Determination of the biaxial strain in the (0001) plane at which Si (R-3) reaches a specified volume per atom

The following runs, performed with SCC-DFTB in DFTB+, seek the biaxial strain in the (0001) plane that brings the volume per atom of Si (R-3) to 18.387 Å³, with a tolerance of 0.040 Å³. Calculations are available only at the following settings: -2, -1, 0, +1 and +2 %.

A first calculation at 0 % returns 18.160 Å³.

So far the result is too low. It is known that stretching a crystal usually gives it more volume. The search therefore moves to +1 %, which yields 18.390 Å³.

With this result inside the tolerance, the search is complete after two runs.